To find out at which biaxial strain in the (001) plane the band gap of SnO2 (rutile) equals 0.356 eV within 0.010 eV, a series of PBE runs was made in CP2K. We only have calculations at -3, -2, -1 and 0 %, so those are the settings to choose from.

The first run, at 0 %, gives 0.273 eV. At the end of the range, the first run gave a value that is too low. That leaves settings on one side only. Next is -2 %, which gives 0.438 eV. Drawing a straight line through the last two results puts the target near -1.0 %. The nearest setting we can use is -1 %, with a result of 0.351 eV. This is close enough to the target of 0.356 eV, and the search ends after three runs.